Calculations with HSEsol in VASP are made for one candidate after another, to find which of 11 crystals of space group C222 has a minimum direct gap of 6.99 eV within 0.20 eV. The structures used were those relaxed previously with PBEsol, a separate method.

Known values of the mean atomic mass for the candidates are as follows.

```
candidate  mean atomic mass (u)
Si2SnO6                    30.1
Zr2HfTiO8                  44.7
WMo2Si6                    60.5
ZrSi2O6                    27.0
HfSi2O6                    36.7
HfTi3O8                    37.5
W2MoSi6                    70.2
Zr2HfGeS8                  57.5
Ti2GeO6                    29.4
Zr2HfTiS8                  55.4
Hf2TiO6                    55.6
```

Previous calculations on crystals of space group C222 show a tendency for the minimum direct gap to be smaller when the mean atomic mass is higher, and this informs the selection.

1. The calculation for W2MoSi6, the first candidate, gives a minimum direct gap of 1.02 eV.
2. This is too low, so a crystal with a lower mean atomic mass is taken next: HfSi2O6, whose mean atomic mass is 36.7 u. It gives 6.88 eV.

This matches the target of 6.99 eV within the tolerance, so the search is complete.